# ZnCdHg3Te4Se (Cm): finding the right biaxial strain in the (010) plane for a target volume per atom

Task: tune the biaxial strain in the (010) plane until ZnCdHg3Te4Se (Cm) has a volume per atom of 34.222 Å³, within 0.050 Å³. All runs are PBE in VASP 6.6.1. The available settings are limited to 0, +0.8, +1.6 and +2.4 %, and the answer must be sought among these.

The first run, at 0 %, gives 33.870 Å³. The value so far is too low. Since stretching a crystal usually gives it more volume, the next run uses +1.6 %, which gives 34.522 Å³. Drawing a straight line through the last two points puts the target near +0.86 %. So next is +0.8 %: 34.191 Å³. Good enough. At +0.8 % the result is 34.191 Å³, so we stop here after three runs.